Among 13 films that contain hafnium, one is wanted with an electron affinity of 4.0 eV, give or take 0.1 eV. The electron affinity comes from LDA calculations in SIESTA, run for one candidate at a time. The table below lists the mean nearest-neighbour distance of each candidate, taken from earlier calculations.

```
candidate	crystal structure	film	mean nearest-neighbour distance (Å)
Hf3V2O10(001)	–	8 Å, V at the surface	1.89
Zr2HfO6(010)	–	8 Å, Hf at the surface	2.00
Hf2Sn3O10(110)	–	7 Å, Hf at the surface	1.98
Hf3Si2O10(001)	–	8 Å, Si at the surface	1.82
ZrHf3O8(010)	Cmmm	10.4 Å	2.00
BaHfO2(11-20)	R3m	5.5 Å	2.08
Hf3Ta2O10(001)	–	8 Å, Ta at the surface	1.94
HfSiO4(110)	I4_1/amd	4.7 Å	1.72
ZrHfO4(010)	Pc	10.1 Å	2.04
HfWO4(100)	P4/nmm	3.5 Å	1.97
HfO2(010)	P2_1/c	10.4 Å	2.01
HfSO(001)	P2_13	11.3 Å	2.15
HfTiO4(100)	I-4m2	9.7 Å	1.91
```

As a guide, earlier results show that films that contain hafnium with a larger mean nearest-neighbour distance mostly have a smaller electron affinity.

The search starts with Zr2HfO6(010), which gives 1.7 eV. That is too low, so the next candidate has a smaller mean nearest-neighbour distance: HfSiO4(110), with 1.72 Å. It gives 4.0 eV. So this is the crystal in question, and the search stops after two runs.